# SrSb2O6 (P-31m): setting the volume per atom by changing the biaxial strain in the (0001) plane

At which biaxial strain in the (0001) plane does the volume per atom of SrSb2O6 (P-31m) reach 14.83 Å³, within 0.04 Å³? Calculations with PBE in VASP 6.6.1 answer this. Only the values -1.5, 0, +1.5 and +3 % can be sampled in the calculations.

We start at 0 %. The result is 15.07 Å³.
The value so far is too high. We know that stretching a crystal usually gives it more volume. The next run therefore used -1.5 %. It gave 14.83 Å³.
The value is within the tolerance. No further runs are needed. The search took two runs.